Using VASP with r2SCAN, runs at several values of the biaxial strain in the (010) plane are made until the density of ReMoTe2S2 (Imm2) is within 0.01 g/cm³ of 7.42 g/cm³. Runs are available only at the following settings: -1, 0, +1 and +2 %.

The first calculation is done at +2 % and comes out at 7.35 g/cm³. At this point the value is too low. We know that stretching a crystal usually lowers its density. Following that, the next choice is +1 %, and the result is 7.42 g/cm³. That falls within the tolerance, which completes the search in two runs.